The mean nearest-neighbour distance of Ga2TeSe (P-3m1) should come to 2.5409 Å, within 0.0010 Å. The biaxial strain in the (0001) plane that achieves this is sought with PBE+D3(BJ) in GPAW. The available settings are 0, +1.2, +2.4 and +3.6 %, and nothing in between can be run.

Run one: 0 %, giving 2.5166 Å.

Current value: too low. It is known that stretching a crystal usually moves its atoms apart. Accordingly, +2.4 % comes next and gives 2.5328 Å.

A straight line through the last two runs reaches the target near +3.6 %. The nearest available setting is +3.6 %, which gives 2.5413 Å.

This lies within the tolerance. Done in three runs.

Every run mentioned so far is collected in the following table, first to last.

```
strain (%),mean nearest-neighbour distance (Å)
0,2.5166
2.4,2.5328
3.6,2.5413
```